We are looking for a crystal with a mean nearest-neighbour distance of 2.65 Å, give or take 0.04 Å, among 14 crystals of three elements. Each candidate is calculated in turn with PBE, using SIESTA.

Below, for each candidate, is its mean atomic mass, which is known beforehand.

| candidate | structure | mean atomic mass (u) |
|---|---|---|
| Si3Ge2Sn3 | Cm | 73.2 |
| Al5Cu4Au | C2/m | 58.6 |
| ScBN2 | P-4m2 | 20.9 |
| NiPdSi | P-62m | 64.4 |
| Zn6GaBi | R-3m | 83.9 |
| Ti4TaC5 | R-3m | 43.2 |
| Sr2AuC | Cmcm | 96.1 |
| NaZnP | P4/nmm | 39.8 |
| YZnNi4 | Cmmm | 64.8 |
| TaTl3Se4 | I-43m | 138.7 |
| NaNO3 | R-3c | 17.0 |
| Mg4Te3Se | P-4m2 | 69.9 |
| BaNiF4 | Cmc2_1 | 45.3 |
| Pt4Si3Ge | R3m | 117.2 |

For crystals of three elements, earlier data show a larger mean nearest-neighbour distance mostly accompanying a higher mean atomic mass. That trend informs which candidate comes next.

1. First up is Sr2AuC, which gives 2.76 Å.
2. As the result is above the target, the next candidate should have a lower mean atomic mass. Zn6GaBi, at 83.9 u, comes out at 2.67 Å.

This is the crystal we were looking for, so the search stops here.